We look among 13 crystals of space group P3m1 for one with an elastic constant C11 of 446 GPa, within 20 GPa. Each candidate is calculated separately with SevenNet-l3i5 in SevenNet 0.13.0. Earlier calculations give the volume per atom of each candidate, as listed in the table below.

```
candidate,volume per atom (Å³)
BaTiSe3,27.54
AuPdSnSb,22.41
Ti2Co2NiSi4,14.08
Si7GeC8,10.71
Si3Sn4C,25.05
TaVMoC3,10.29
TiNbCo8W2,12.25
ZrNbCN,11.95
ZnHgAsBr,28.90
Ni2Pt2SiGe,14.29
HfSi7C8,11.17
ZrHfCN,12.60
TiTa3Al2C2,14.39
```

What we know from crystals of space group P3m1 is that a larger volume per atom tends to come with a lower elastic constant C11. The choice of candidates follows from this. We start with Si7GeC8 and obtain 394 GPa. As the value falls short of the target, the next candidate is chosen with a smaller volume per atom. This is TaVMoC3 (10.29 Å³), which yields 453 GPa. This is the crystal that meets the target of 446 GPa, so the search is complete.